The search covers 9 crystals of space group P2/m. Goal: a density of states near the Fermi level of 0.175 states/eV per atom, within 0.040 states/eV per atom. Each candidate is run separately with PBE in CP2K. Structures come from an earlier relaxation with PBEsol.

Known in advance, the mean atomic mass of each candidate is listed below:

```
candidate     mean atomic mass (u)
MnCrB8                        19.3
LiScTaS4                      51.6
ZrVMo2                        83.5
CrFeB8                        19.4
In2Au3Pd2Ge3                 125.1
MgNbMo2                       77.3
Ti2TaNbW4                    138.1
In2Au3Pd2Si3                 111.8
In2Au3Pd2Sn3                 139.0
```

Earlier results for crystals of space group P2/m show that a higher mean atomic mass mostly goes with a higher density of states near the Fermi level. This guides the choice.

The first candidate is In2Au3Pd2Ge3. Its density of states near the Fermi level comes out as 0.390 states/eV per atom. Too high. A crystal with a lower mean atomic mass comes next: In2Au3Pd2Si3, at 111.8 u. It gives 0.294 states/eV per atom. Linear estimate from the last two results: a mean atomic mass near 95.3 u. Of the remaining candidates, ZrVMo2, at 83.5 u, comes nearest. Result: 1.120 states/eV per atom. The rule of thumb fails for ZrVMo2, whose result drifted from the target. More than mean atomic mass is at work. To bring the value down, the next candidate has a lower mean atomic mass: MnCrB8 (19.3 u). It returns 0.154 states/eV per atom. At 0.154 states/eV per atom, MnCrB8 is close enough to 0.175 states/eV per atom. This took four runs in all.